**Which of the films with (11-20) faces came closest to the wanted electron affinity**

In this example we had 8 films with (11-20) faces and wanted to find one with an electron affinity of 2.796 eV, within 0.060 eV. We calculated the electron affinity with HSE06+D3(BJ) in VASP, one candidate at a time. As a first step, done beforehand, the crystal structures had been relaxed with PBEsol.

We began by looking up the band gap of each candidate, which earlier calculations had already provided. These values are collected here.

```
candidate        crystal structure   film  band gap (eV)
Al4C3(11-20)                  R-3m  5.0 Å            0.9
AlGaPN(11-20)                 P3m1  3.5 Å            3.6
GaInSbP(11-20)                 R3m  6.4 Å            0.8
CdZnS2(11-20)                 P3m1  7.9 Å            3.3
Ga3AlAs4(11-20)               P3m1  4.0 Å            2.5
SrCaO2(11-20)                P-6m2  6.8 Å            1.8
Al2PN(11-20)                  P3m1  3.5 Å            3.6
HgCdTe2(11-20)                P3m1  9.2 Å            1.9
```

We used a trend seen in earlier results for films with (11-20) faces: those with a larger band gap mostly had a smaller electron affinity. This guided which candidate we picked.

The search started with CdZnS2(11-20). The calculation gave 3.479 eV.

Since the value was too high, the next candidate needed a larger band gap. We took AlGaPN(11-20) (3.6 eV), which gave 2.750 eV.

Its result fell within the tolerance of the target, and we ended the search after two runs.